### Searching crystals that contain fluorine for a given refractive index at 589 nm

Goal: a refractive index at 589 nm of 1.75, with a tolerance of 0.07. Candidates: 8 crystals that contain fluorine. Method: PBEsol in VASP, one crystal per run.

Known from earlier calculations, the band gap values of the candidates are as follows.

```
candidate           structure  band gap (eV)
Sc2In2As3F3                C2            0.2
Ca4H3F5                 P-43m            4.7
Sc2In2P3F3                 C2            0.4
CaHF                    P-43m            3.6
RbCdF3       cubic perovskite            3.0
Ca4H7F                  P-43m            0.9
TiSnF6                  Fm-3m            2.5
TlSbF8                   Amm2            1.4
```

Earlier results for crystals that contain fluorine show that a larger band gap mostly goes with a lower refractive index at 589 nm. This guides the choice. To begin, Sc2In2P3F3 was calculated. It gives 3.51. The last result is above the target, so the search moves to a larger band gap. CaHF, with 3.6 eV, gives 1.84. Above target, so Ca4H3F5 is chosen for its larger band gap of 4.7 eV. It yields 1.72. The search ends here, after three runs. This crystal is the one sought.